Target: a transverse strain of 0.39 % (within 0.04 %) for Li8PbO6 (R-3). The strain along [0001] under uniaxial stress is varied and each setting is calculated with WC in SIESTA 5.4.2. Calculations are available only at -1.6, -0.8, +0.8 and +1.6 %.

The first run, at -0.8 %, gives 0.20 %. The current result is too low, and a crystal that is stretched in one direction usually shrinks across it. The search therefore moves to -1.6 %. This gives 0.40 %. This satisfies the tolerance. No more settings are tried. The runs, interpolated, place exactly 0.39 % near -1.560 %.